Target: a density of 4.548 g/cm³ for CuScO2 (R-3m), within 0.010 g/cm³. Variable: biaxial strain in the (0001) plane. Method: PBEsol+U in VASP 6.6.1. Only the following settings are available: 0, +1.5, +3 and +4.5 %.

At 0 %, the first run gives 4.646 g/cm³. Because stretching a crystal usually lowers its density and the current value is too high, the next setting to try is +1.5 %. This yields 4.546 g/cm³. The result is close enough to the target 4.548 g/cm³. No further run is needed.